### Picking one of the films that contain strontium by its ionisation energy

The search covers 10 films that contain strontium, looking for an ionisation energy of 4.3 eV within 0.1 eV. I calculated the ionisation energy for one candidate at a time, with HSE06 in the unnamed plane-wave code. For the crystal structures, a relaxation with another method, PBEsol, was done first. Here is the band gap of each candidate, taken from earlier calculations:

| candidate | crystal structure | film | band gap (eV) |
|---|---|---|---|
| SrO2(100) | – | 10 Å, O at the surface | 3.997 |
| Sr2NF(001) | – | 13 Å, F at the surface | 1.677 |
| Sr2ZnAsP(100) | Cmc2_1 | 8.4 Å | 1.186 |
| Sr10Br2N5F3(001) | – | 13 Å, Br at the surface | 2.110 |
| Sr2Ca2Bi2O(100) | Imm2 | 9.6 Å | 0.608 |
| Sr10H2N5F3(001) | – | 13 Å, H at the surface | 1.935 |
| Sr2Fe2Se2OF2(100) | I4/mmm | 4.0 Å | 1.836 |
| Sr3P2(10-10) | P-3m1 | 13.2 Å | 0.366 |
| Sr2ZrHfO6(100) | I4/m | 11.5 Å | 5.319 |
| Sr2SeO3(100) | – | 10 Å, Se at the surface | 2.655 |

The choice is guided by earlier results for films that contain strontium: in those, a larger band gap mostly came with a higher ionisation energy.

The search begins with Sr2ZrHfO6(100). Its ionisation energy is 7.0 eV. The value is too high. Going to a smaller band gap leads to Sr10Br2N5F3(001) at 2.110 eV, which gives 4.3 eV. That is close enough to 4.3 eV, so the search stops with this crystal.